For InAlN2 (P3m1), the strain along [0001] under uniaxial stress is sought at which a transverse strain of -0.646 % is obtained, with a tolerance of 0.060 %. All runs were carried out with CHGNet 0.3.0+D3(BJ) in the chgnet package. The set of settings for which runs are possible is limited to -1.5, -0.75, +0.75 and +1.5 %.

The search is started at -1.5 %, which yields 0.592 %. It is known that a crystal that is stretched in one direction usually shrinks across it. With the value so far too high, -0.75 % was therefore calculated next, giving 0.300 %. Assuming a linear dependence between the last two points, the target would be reached at about +1.68 %. At +1.5 %, the nearest setting available, -0.604 % is obtained. This result meets the target within the tolerance. The search was accordingly concluded, three runs having been made in all.